Goal: a minimum direct gap of 4.889 eV, within 0.200 eV, among 12 crystals of space group Pnma. Candidates are calculated singly with PBEsol in Quantum ESPRESSO. Earlier calculations give the mean nearest-neighbour distance of each candidate:

```
candidate  mean nearest-neighbour distance (Å)
Al2SiO5                                   1.68
RbSrI3                                    3.32
TlAgSe                                    2.81
CsSrBr3                                   3.11
GeF2                                      1.96
Al2SnO5                                   1.81
ScGaO3                                    1.98
NaSbO3                                    2.05
Al2GeO5                                   1.76
CaCO3                                     1.50
CaTiO3                                    2.02
In2SnO5                                   2.02
```

Earlier results for crystals of space group Pnma show that those with a larger mean nearest-neighbour distance mostly have a smaller minimum direct gap. This guides the choice of the next candidate.

1. First comes In2SnO5, whose minimum direct gap is 0.990 eV.
2. The result is too low. With a smaller mean nearest-neighbour distance of 1.50 Å, CaCO3 is next and gives 4.751 eV.

This is the crystal sought. It was found after two runs.